Using ABINIT and PBE+D3(BJ), we search for the strain along [100] under uniaxial stress at which B2PN (Amm2) reaches a volume per atom of 10.11 Å³ within 0.02 Å³. Calculations are available only at the following settings: -4.5, -3, -1.5 and 0 %.

The first run, at 0 %, gives 10.46 Å³.

Physics tells us that stretching a crystal usually gives it more volume. With the current value too high, the search moves to -3 %, which gives 10.24 Å³.

Drawing a straight line through the last two points gives an estimate of about -4.8 %. We run the nearest setting, -4.5 %, and get 10.12 Å³.

This is within the tolerance, so the search ends.